Finding the pressure at which Rb2S (antifluorite) reaches a target change in volume per atom

The change in volume per atom of Rb2S (antifluorite) is to be brought to −7.49 %, within 0.60 %, by choosing the pressure. The calculations use VASP 6.6.1 with LDA. Calculations can be done at 2, 4, 6 and 8 GPa and at no other setting.

At 8 GPa, the first run gives −20.54 %. A value that is too low at the outermost setting leaves a single direction open. The search therefore continues with 6 GPa and obtains −17.20 %. The last change went the right way without reaching the target. Continuing to 2 GPa gives −7.69 %. This agrees with −7.49 % to within the tolerance, and the search is complete.